Which of 11 crystals that contain vanadium had a formation energy of -2.592 eV/atom, within 0.080 eV/atom? The formation energy was calculated for one candidate at a time with PBEsol in the unnamed plane-wave code.

Below are the candidates together with their mean nearest-neighbour distance, as found in earlier calculations.

```
candidate  structure  mean nearest-neighbour distance (Å)
Ta2NbVO10       Pmm2                                1.874
VSnN2F2           Pm                                1.984
TiV2CN2        P-6m2                                2.080
VCrO3            R3c                                1.937
HfTi2VN4        Pmm2                                2.106
HfVMo2          P2/m                                2.658
TaVS5           P2/m                                2.290
V5S4            I4/m                                2.320
Mg2VO3          Immm                                2.085
Hf2NbVO8         I-4                                1.942
Ti7VC4           R3m                                2.049
```

This rule held for crystals that contain vanadium in earlier results: those with a larger mean nearest-neighbour distance mostly had a higher formation energy. It shaped the order of the search.

The calculation for TiV2CN2, the first candidate, gave -1.027 eV/atom.

That was too high, so the next candidate had a smaller mean nearest-neighbour distance: Ta2NbVO10, with 1.874 Å. It gave -2.607 eV/atom.

The match was close enough to -2.592 eV/atom, and the search among the crystals ended with this one.